Calculations with r2SCAN+D3(BJ), performed in VASP, are used to locate the pressure at which Al2Ga6Te3Se3S2 (Pm) has a lattice parameter c of 15.18 Å, within 0.06 Å. Within this study, a crystal can be computed at 0, 1.5, 3, 4.5 and 6 GPa only.

An initial run is made at 0 GPa, and it gives 16.39 Å. It is well established that pressure usually shortens the lattice parameters. As the current result was too high, the setting 1.5 GPa was the sensible next choice, and it returned 15.90 Å. A straight line through the last two runs reaches the target at about 3.7 GPa. The nearest available setting is 3 GPa, which gives 15.60 Å. On a linear estimate from the last two runs, the target lies near 5.1 GPa. The nearest setting on offer is 4.5 GPa, with a result of 15.38 Å. A linear estimate from the two most recent results points to roughly 5.9 GPa. The closest setting that can be used is 6 GPa, and it yields 15.21 Å. This meets the target within the tolerance, and five runs were needed in all.